## Progress report: strain along [010] under uniaxial stress and the effective electron mass of LiNbO3 (C2/m)

The aim of this search is the strain along [010] under uniaxial stress that brings the effective electron mass of LiNbO3 (C2/m) to 1.190 mₑ within 0.002 mₑ. All runs use LDA in SIESTA 5.4.2. Runs are possible only at -1.6, -0.8, 0, +0.8 and +1.6 %, so the answer has to come from these settings.

I started at 0 %, which gives 1.221 mₑ. That is too high, but from one run I cannot yet say which way the setting should change. A second run at -0.8 % gives 1.196 mₑ. The result is still short of the target, so I went further, to -1.6 %. The result there is 1.186 mₑ. I end this search without a setting that fits. The results for the neighbouring settings -1.6 % and -0.8 % lie on either side of 1.190 mₑ, yet both fall outside the tolerance. I report -1.6 % as the closest, with 1.186 mₑ, and note that a straight line between the two results would reach the target at about -1.28 %.

I have collected every run mentioned above in the following table, in the order in which I made them.

```
strain (%),electron mass (mₑ)
0,1.221
-0.8,1.196
-1.6,1.186
```